## Matching a target defect formation energy among silicon vacancies in crystals that contain carbon

To find which of 16 silicon vacancies in crystals that contain carbon came to a defect formation energy of 6.650 eV, within 0.300 eV, candidates were calculated singly in UPET with PET-MAD-S 1.6. The maximum shift of a host atom of each candidate, known from earlier calculations, was as follows.

| candidate | crystal structure | defect | max. shift of a host atom (Å) |
|---|---|---|---|
| Si6GeSn3C2 | P3 | Si vacancy (site 2 of 2), cell of 35 atoms | 0.490 |
| SiC | R3m | Si vacancy (site 1 of 5), cell of 39 atoms | 0.275 |
| Si4Ge3C | Amm2 | Si vacancy (next to 1 C), cell of 31 atoms | 0.576 |
| Si4C | R3m | Si vacancy (site 8 of 8), cell of 29 atoms | 0.530 |
| Si6SnC | R3m | Si vacancy (next to 3 Si and 1 Sn), cell of 31 atoms | 0.849 |
| Si2Ge3C | Cm | Si vacancy (next to 1 C), cell of 35 atoms | 0.441 |
| Si5GeSnC5 | Cm | Si vacancy (site 5 of 5), cell of 35 atoms | 1.847 |
| Si15C | Amm2 | Si vacancy (site 8 of 11), cell of 31 atoms | 0.565 |
| TaSi2C3 | P3m1 | Si vacancy (site 2 of 4), cell of 47 atoms | 0.325 |
| SiGeC | P3m1 | Si vacancy (3-fold site), cell of 23 atoms | 1.971 |
| Si5C | I-4m2 | Si vacancy (site 1 of 3), cell of 29 atoms | 0.505 |
| Si5Ge2C | Pm | Si vacancy (site 3 of 5), cell of 31 atoms | 0.630 |
| TiSiGeC | P3m1 | Si vacancy, cell of 35 atoms | 0.422 |
| Si3GeSn2C4 | P3m1 | Si vacancy (next to 4 C), cell of 39 atoms | 0.364 |
| Si5Ge2SnC4 | Cm | Si vacancy (site 2 of 5), cell of 23 atoms | 1.823 |
| Si4SnC | Imm2 | Si vacancy (site 2 of 4), cell of 29 atoms | 0.503 |

Among silicon vacancies in crystals that contain carbon, a larger maximum shift of a host atom had mostly gone with a lower defect formation energy in earlier results. The choice was guided by this.

The first candidate was the Si vacancy in Si5GeSnC5, whose defect formation energy came out as 0.794 eV. To raise the value, the Si vacancy in TaSi2C3 was calculated next, its maximum shift of a host atom being 0.325 Å and thus smaller. The result was 6.823 eV. The search ended here, since this was the crystal that had been sought.